Our goal here is a density of states near the Fermi level of 0.573 states/eV per atom for TiH2 (I4/mmm), within 0.008 states/eV per atom. We vary the thickness of a film with (101) faces and calculate each setting with LDA (VWN) in FLEUR. Before these calculations, we relax the crystal structures with a different method, PBE. The runs are limited to 5.1, 7.6, 10.2 and 12.7 Å, and nothing in between.

We begin with 5.1 Å, which gives 0.730 states/eV per atom. Starting at an end of the range, we get a value that is too high. That leaves one direction to search in. 10.2 Å comes next and gives 0.596 states/eV per atom. That step goes the right way but not far enough, so we push on to 12.7 Å, which gives 0.572 states/eV per atom. We are within the tolerance now, so we can stop. In total it takes three runs.